## Share of S replaced by Te as a control on the formation energy of MgAg2GeS4 (Ama2)

The task: find the share of S replaced by Te at which MgAg2GeS4 (Ama2) has a formation energy of −0.31 eV/atom, within 0.01 eV/atom. We calculate with PET-MAD-S 1.6+D3(BJ) in UPET. We restrict the search to 0, 25, 62.5, 87.5 and 100 %, since these are the only settings at which a run is possible.

We start with 25 % and obtain −0.58 eV/atom. The value lies below the target. A single run gives no direction, so we add a second run at 87.5 %, which gives −0.34 eV/atom. We fit a straight line to the last two runs and read off about 95 %. The run at 100 %, nearest to that, gives −0.31 eV/atom. That value lies close enough to the target, −0.31 eV/atom, and we stop after three runs.